Selecting from films that contain gallium by minimum direct gap

Using r2SCAN in the unnamed plane-wave code, the minimum direct gap is calculated candidate by candidate until one of the 9 films that contain gallium comes within 0.05 eV of 1.30 eV.

Listed below is the mean nearest-neighbour distance of the candidates, as found in earlier calculations.

| candidate | crystal structure | film | mean nearest-neighbour distance (Å) |
|---|---|---|---|
| Ga3Sb2P(010) | Imm2 | 6.2 Å | 2.475 |
| AlGaIn4As6(010) | Cm | 6.3 Å | 2.540 |
| GaInF6(11-20) | R-3 | 5.2 Å | 1.857 |
| GaAlP2(11-20) | P3m1 | 7.6 Å | 2.319 |
| AlGaIn2P4(010) | Cm | 8.1 Å | 2.390 |
| YGaIn2N4(010) | Cm | 7.1 Å | 2.012 |
| Ga4Sb2AsP(11-20) | – | 8 Å, P at the surface | 2.448 |
| Ga3As2P(100) | I-4m2 | 8.0 Å | 2.385 |
| GaP(110) | zinc blende | 21.1 Å | 2.347 |

The choice of candidates follows a pattern seen in earlier results for films that contain gallium: a larger mean nearest-neighbour distance mostly comes with a smaller minimum direct gap.

First in line is GaP(110), with a minimum direct gap of 1.99 eV. Too high. The search turns to Ga3Sb2P(010), whose mean nearest-neighbour distance of 2.475 Å is larger, and finds 0.59 eV. A linear estimate from the last two results gives a mean nearest-neighbour distance of about 2.410 Å. With 2.390 Å, AlGaIn2P4(010) is the closest of the remaining crystals, and it yields 1.96 eV. The last two results, joined by a straight line, point to a mean nearest-neighbour distance near 2.431 Å. Next is Ga4Sb2AsP(11-20), whose mean nearest-neighbour distance of 2.448 Å is the closest remaining. The result is 1.24 eV. Search result: no match. Based on the results so far and the rule that guided the search, the wanted crystal should have a mean nearest-neighbour distance between 2.390 Å and 2.448 Å, but none of the untried candidates falls in that range. The closest value came from Ga4Sb2AsP(11-20), at 1.24 eV.